Which of 16 crystals that contain thallium has a bulk modulus of 14.5 GPa, within 3.0 GPa? The bulk modulus is calculated for one candidate at a time with PET-OMat-S in UPET 0.3.1. Earlier calculations provide the formation energy for every candidate, as shown below.

```
candidate           formation energy (eV/atom)
Lu3TlC (Pm-3m)                         −0.5530
GdTl3 (Cu3Au type)                     −0.2944
InTlAsCl (Fmmm)                        −0.4516
Tl4C3 (R-3m)                            1.5543
TlSbTe2 (R-3m)                         −0.2340
CsTlICl (P4mm)                         −1.4395
La3Mg3GaTl2 (P-6)                      −0.4112
ScTlSe2 (R-3m)                         −1.2594
Na2InTl (F-43m)                        −0.1262
TlFeAg2S4 (I-4)                        −0.1748
TlGeI3 (P2_1/m)                        −0.5691
TlCo3N (Pm-3m)                          0.1411
LuMgIn3Tl3 (P-4m2)                     −0.1146
ScTl3C3 (P6_3/mmc)                      1.0487
MgZrTlAg (F-43m)                       −0.0423
ZnTlAsSe (R3m)                         −0.2265
```

Candidates are selected according to a trend among crystals that contain thallium: earlier results show that a higher formation energy mostly goes with a higher bulk modulus.

The first candidate, Tl4C3, gives a bulk modulus of 62.7 GPa. Too high, so the search turns to a lower formation energy, choosing ScTl3C3 (1.0487 eV/atom), which gives 83.2 GPa. ScTl3C3 moves the result away from the target, so more than formation energy matters. To lower the result, Na2InTl, with a lower formation energy of −0.1262 eV/atom, is calculated next: 16.4 GPa. It is thus the crystal sought, found after three runs.